The aim is to find the biaxial strain in the (001) plane at which the mean nearest-neighbour distance of GaIn3P4 (P-4m2) reaches 2.530 Å, within 0.001 Å. This is determined from PBE calculations in VASP 6.6.1. Results can be obtained for -1.6, -0.8, 0, +0.8 and +1.6 %, and for no setting in between or beyond.

The search begins at -1.6 %, which gives 2.501 Å.

The last result is too low. Given that stretching a crystal usually moves its atoms apart, the search moves to -0.8 %. This setting yields 2.508 Å.

Fitting a straight line to the last two results puts the target near +1.71 %. The run is made at +1.6 %, the nearest available setting, giving 2.530 Å.

This run is within the tolerance. No further settings are tried.